## Which of the crystals that contain tellurium has the wanted density

Which of 12 crystals that contain tellurium has a density of 8.266 g/cm³, within 0.060 g/cm³? The density is calculated for one candidate at a time, with r2SCAN in the unnamed code.

The table below gives the mean atomic mass of each candidate, which is already known.

| candidate | structure | mean atomic mass (u) |
|---|---|---|
| HgCdTe2 | Pmc2_1 | 142.1 |
| Cd6TeSe3S2 | P2 | 91.9 |
| Zn2TeSe | Cm | 84.3 |
| MgCd4Te3Se2 | R3m | 101.5 |
| Zn4Te2SeS | P3m1 | 78.5 |
| PtPb3Te2Se2 | Pm | 153.7 |
| Mg2Zn3Te3Se2 | R3m | 78.5 |
| Zn2BeTe3 | Imm2 | 87.1 |
| TaNbTeSe7 | P1 | 95.4 |
| Al2CuAgTe4 | I-42m | 92.0 |
| GaCuTeSe | I2_12_12_1 | 85.0 |
| Ba3Zr2Te7 | I4/mmm | 124.0 |

We choose candidates using a trend in earlier results for crystals that contain tellurium. In these, the density is mostly higher when the mean atomic mass is higher. The search begins with HgCdTe2. Its density is 6.662 g/cm³. Too low. A crystal with a higher mean atomic mass is next. PtPb3Te2Se2 has 153.7 u and gives 8.304 g/cm³. This crystal meets the target. The search took two runs.